# Finding the biaxial strain in the (010) plane at which La2Ti2O7 (Cmc2_1) reaches a target density

The task is to find the biaxial strain in the (010) plane at which La2Ti2O7 (Cmc2_1) has a density of 5.971 g/cm³, to within 0.005 g/cm³. Calculations with PBEsol, performed in the unnamed code, provide the answer. Only the settings -1.5, -1, -0.5 and 0 % can be used in the calculations.

Starting at −1.5 %, the value comes out as 6.004 g/cm³.

It is known that stretching a crystal usually lowers its density. With the present value too high, the search therefore continues with −1 %, and the result is 5.968 g/cm³.

Since this is within the tolerance, the search is complete.